The task is to find which of 9 crystals that contain scandium has an effective electron mass of 0.65 mₑ, within 0.02 mₑ. The effective electron mass is calculated for one candidate at a time, with r2SCAN+D3(BJ) in VASP 6.6.1. For each candidate, the minimum direct gap is already known from previous calculations. The table collects these values.

\begin{tabular}{lr}
\hline
candidate & minimum direct gap (eV) \\
\hline
ScSiSe3 (R-3) & 1.59 \\
Sc2CdSnO6 (P-3m1) & 0.85 \\
ScSbTe2Se (P2\_1/m) & 1.13 \\
Sc3SbTe4Se2 (Pm) & 0.83 \\
ScInTe3 (P3m1) & 0.82 \\
ScH4NF4 (I4/mcm) & 6.78 \\
Mg2Sc2Te2S3 (P-3m1) & 2.11 \\
ScB6N7 (Fmm2) & 2.91 \\
ScBiSb2Te6 (R3m) & 0.76 \\
\hline
\end{tabular}

For crystals that contain scandium, earlier results link minimum direct gap and effective electron mass. A higher value of one mostly comes with a higher value of the other. The choice of candidates follows this. Sc2CdSnO6 is calculated first. It gives 0.57 mₑ. This is below the target. The next crystal is ScSbTe2Se, whose minimum direct gap of 1.13 eV is larger. It gives 0.65 mₑ. The result matches the target of 0.65 mₑ within the tolerance. The search ends with this crystal.